Let's find the biaxial strain in the (100) plane at which the strain normal to the plane of ZnSiO3 (Ibam) hits 1.07 %, within 0.20 %. We use MACE 0.3.16 with MACE-MPA-0 for each run. Keep in mind that runs are possible only at -2, -1, +1 and +2 %, and at no other setting.

The first run is at +1 %, and it gives -1.58 %. The value so far is too low. We know that a crystal that is stretched in a plane usually gets thinner across it, so the next setting should be on the side this points to. That is -2 %, and it gives 1.55 %. The runs at -2 % and +1 % bracket the target. At -1 %, between them, we get 1.09 %. That is within the tolerance of the target, so the search ends here.